Finding the share of Se replaced by S that gives Zn4TeSe3 (Amm2) the wanted longitudinal speed of sound

The question addressed here is at which share of Se replaced by S the longitudinal speed of sound of Zn4TeSe3 (Amm2) reaches 4.9 km/s, within 0.1 km/s, and calculations with LAMMPS at the Stillinger-Weber level are used to answer it. Only the settings 0, 33.3, 66.7 and 100 % are accessible to the calculations, which restricts the comparison to these points.

The first run, at 66.7 %, gives 5.2 km/s. This value is too high, and since a single run cannot show which direction to take, a second run is made at 0 %, giving 4.7 km/s. A linear estimate based on the two latest runs gives roughly 27 %, and the calculation at the closest available setting, 33.3 %, returns 4.9 km/s. As this result falls within the tolerance around the target of 4.9 km/s, the search stopped at this point.